The question was at which pressure the lattice parameter c of NbMoSeS3 (P3m1) reached 24.176 Å, within 0.060 Å. We answered it with LDA calculations in VASP 6.6.1. Runs were possible only at 0, 1.5, 3 and 6 GPa.

The first run was at 6 GPa. It gave 22.979 Å. We had a value that was too low. The physics was clear: pressure usually shortens the lattice parameters. So 1.5 GPa came next. Its result was 23.743 Å. From the last two runs, a straight line gave about -1.1 GPa. We took 0 GPa, the closest available. It gave 24.179 Å. The result was close enough to the target of 24.176 Å. The search ended after three runs.